### Volume per atom of Ta2O5 (Cmmm) tuned by strain along [100] under uniaxial stress

The question was at which strain along [100] under uniaxial stress the volume per atom of Ta2O5 (Cmmm) came to 13.96 Å³, within 0.01 Å³. This was answered by r2SCAN calculations in VASP. Settings available for the runs: -0.8, 0, +0.8 and +1.6 %. Nothing in between could be run.

A first calculation at 0 % gave 13.86 Å³.

Result too low. Because stretching a crystal usually gives it more volume, the search moved to +0.8 %, which returned 13.91 Å³.

A linear estimate placed the target at about +1.60 %. The run was made at +1.6 % instead, as the nearest possible setting, and gave 13.96 Å³.

The result lay within the tolerance, so the search stopped there.